Calculations with r2SCAN in VASP, one candidate at a time, look for a minimum direct gap of 2.92 eV within 0.10 eV among 13 crystals that contain tantalum.

Mean atomic mass, already known, for each candidate:

| candidate | structure | mean atomic mass (u) |
|---|---|---|
| LaTaSn2O6 | R-3 | 65.33 |
| Lu2TaNbO8 | P2 | 62.65 |
| Li2Ta2CdO7 | I4/mmm | 50.02 |
| Ba2TaBiO6 | Fm-3m | 76.06 |
| Sr3Ta2O8 | R-3m | 57.90 |
| YTaS4 | C2/c | 66.35 |
| TaPO5 | C2/c | 41.70 |
| TaPbNO2 | P4/mmm | 86.83 |
| Ta3VO10 | Pm | 53.84 |
| NaTaO3 | Fd-3m | 50.39 |
| Ta2PbBi2O9 | I4/mmm | 80.79 |
| TaNbSe5 | P1 | 95.53 |
| TaNbO5 | Pmn2_1 | 50.55 |

The search is guided by earlier results for crystals that contain tantalum: where the mean atomic mass is higher, the minimum direct gap is mostly smaller. First candidate: TaPbNO2, 0.87 eV. Since the result falls short, the next pick has a lower mean atomic mass: Lu2TaNbO8 at 62.65 u, yielding 4.14 eV. A straight line through the last two results puts the target at a mean atomic mass of about 71.67 u. Nearest among those left is Ba2TaBiO6 (76.06 u), giving 2.99 eV. This crystal is the one looked for, and the search ends here.